## Finding the strain along [11-20] under uniaxial stress that gives BN (wurtzite) the wanted minimum direct gap

Problem: at which strain along [11-20] under uniaxial stress does the minimum direct gap of BN (wurtzite) reach 9.90 eV, to within 0.02 eV? We answer this with HSE06@PBE calculations in GPAW 26.7.0. The crystal structures had been relaxed with PBEsol before these calculations. Keep in mind that calculations are available only at 0, +1, +2 and +3 %, so the answer has to be one of these settings.

At 0 %, the first calculation yields 9.99 eV. Result of the first run, at an extreme setting: too high. Settings on one side are therefore excluded, and +1 % is run next. It gives 9.89 eV. This meets the target of 9.90 eV within the tolerance, so no further runs are needed. For the record, interpolation between the runs places exactly 9.90 eV near +0.90 %.